This search looked for the pressure that gave CaSiO3 (cubic perovskite) a mean nearest-neighbour distance of 1.9168 Å, within 0.0010 Å. The mean nearest-neighbour distance was calculated with r2SCAN, using VASP. Calculations could be done only for the settings 0, 3, 6 and 9 GPa, and no values between or beyond these were available.

I started at 0 GPa, which gave 1.9358 Å. At this point the value was too high. From physics, pressure usually brings the atoms closer together. Following this, 6 GPa was run next and gave 1.9207 Å. The last step had not gone far enough, although the direction was correct. The next run, at 9 GPa, gave 1.9137 Å. The results for 6 GPa and 9 GPa, two neighbouring settings, bracketed 1.9168 Å, but neither was close enough. The search therefore ended without a match. 9 GPa was the closest, giving 1.9137 Å, and a straight line between the two points crossed the target near 7.7 GPa.

For reference, the runs from this section were collected in the following table in the order they were made.

| pressure (GPa) | mean nearest-neighbour distance (Å) |
|---|---|
| 0 | 1.9358 |
| 6 | 1.9207 |
| 9 | 1.9137 |